### The formation energy of crystals of space group P3: locating a target value

Among 12 crystals of space group P3, one is to be found whose formation energy equals -1.342 eV/atom within a tolerance of 0.100 eV/atom. The candidates are calculated one after another, with r2SCAN in VASP 6.6.1. The table below lists the mean nearest-neighbour distance of the candidates, taken from earlier calculations.

| candidate | mean nearest-neighbour distance (Å) |
|---|---|
| ZrSi2GeO8 | 1.65 |
| HfSi2CO8 | 1.54 |
| KNaTeO3 | 2.09 |
| WSi2GeO8 | 1.65 |
| Ge3C2S2 | 1.97 |
| Si2GeSnS8 | 2.15 |
| HfTiSi2O8 | 1.66 |
| Sc3Al3Ga3In2BN12 | 1.90 |
| Sc3Al3GaIn4BN12 | 1.92 |
| La6Ag2SiGeS14 | 2.45 |
| Na2SnBiAsS6 | 2.52 |
| Tl2SnBiAsS6 | 2.56 |

For crystals of space group P3, earlier results indicate that the formation energy is mostly higher where the mean nearest-neighbour distance is larger. This trend is used in choosing the next candidate.

La6Ag2SiGeS14 is calculated first. The result is -1.830 eV/atom.

As the result is too low, Tl2SnBiAsS6 is taken next, its mean nearest-neighbour distance of 2.56 Å being larger. The calculation gives -0.409 eV/atom.

Drawing a straight line through the two most recent results places the target near a mean nearest-neighbour distance of 2.49 Å. The candidate closest to this is Na2SnBiAsS6 (2.52 Å), which yields -0.664 eV/atom.

On the basis of the results obtained and the rule used to guide the search, the required crystal is expected to have a mean nearest-neighbour distance between 2.45 Å and 2.52 Å. None of the candidates not yet calculated falls within this interval. The closest value found is that of La6Ag2SiGeS14, -1.830 eV/atom, and the search is therefore ended after three runs.